We want the phonon-limited hole mobility at 300 K of C (diamond) to equal 4348 cm²/(V s), within 100 cm²/(V s). The setting we vary is the biaxial strain in the (001) plane. Each run is a PBEsol calculation in Quantum ESPRESSO 7.5. Mobilities combine HSE06 bands (VASP) with GGA electron–phonon couplings (Quantum ESPRESSO). Keep in mind that only a few settings are available. They are -2.25, -1.5, -0.75 and 0 %.

Our starting point is -0.75 %. There the calculation gives 3706 cm²/(V s).
This value is too low. One run does not tell us which way to go. So we make a second run at 0 %, which gives 2600 cm²/(V s).
The last two runs define a straight line. That line hits the target near -1.19 %. We run at -1.5 %, the nearest setting, and obtain 4392 cm²/(V s).
The result is close enough to the target of 4348 cm²/(V s). We can stop the search now.

The table below lists every run described above, in the order in which it was made.

| strain (%) | hole mobility at 300 K (cm²/(V s)) |
|---|---|
| -0.75 | 3706 |
| 0 | 2600 |
| -1.5 | 4392 |